## Search for the strain along [100] under uniaxial stress at which TiWO4 (Cmmm) reaches a given mean nearest-neighbour distance

The search looks for the strain along [100] under uniaxial stress that brings the mean nearest-neighbour distance of TiWO4 (Cmmm) to 2.0022 Å within 0.0010 Å, using PBE calculations in VASP. The available settings are 0, +1.5, +3 and +4.5 %. Runs at other settings are not possible.

Run 1 at +3 %: 2.0132 Å. The current value is too high. Since stretching a crystal usually moves its atoms apart, the next run uses 0 %, which gives 1.9915 Å. Drawing a straight line through the last two runs puts the target at about +1.5 %. The run at +1.5 %, nearest to it, gives 2.0023 Å. The tolerance is met, which completes the search after three runs.